### Comparing crystals that contain caesium against a target minimum direct gap

Which of 10 crystals that contain caesium has a minimum direct gap of 4.422 eV, within 0.100 eV? The minimum direct gap is calculated for one candidate at a time, with HSE06@PBE in GPAW 26.7.0. These calculations start from structures that had already been relaxed with PBE.

Already available for all candidates is the mean atomic mass, shown in the table.

```
candidate             mean atomic mass (u)
CsLiI2 (P-3m1)                          98
Cs4PbBr6 (R-3c)                        111
CsRb3Br2Cl2 (I4/mmm)                    78
CsTlPtBr3Cl3 (R3m)                      98
CsNbO3 (R3m)                            55
Cs2ZnPbBr6 (I4/m)                      102
Cs4RbF5 (C2/m)                          71
Cs2Pb2I3Cl3 (P-4m2)                    117
Cs2Se5 (P2_12_12_1)                     94
Cs2SnPbI6 (P4/m)                       135
```

For crystals that contain caesium, earlier results suggest that the mean atomic mass and the minimum direct gap tend to move in opposite directions. Candidates with a higher mean atomic mass are therefore expected to have a smaller minimum direct gap.

Calculating Cs2ZnPbBr6 first gives a minimum direct gap of 3.401 eV. This is too low, so a crystal with a lower mean atomic mass is tried next: CsLiI2, whose mean atomic mass is 98 u. It gives 4.377 eV. The result is close enough to 4.422 eV, so this crystal is the one the search was looking for.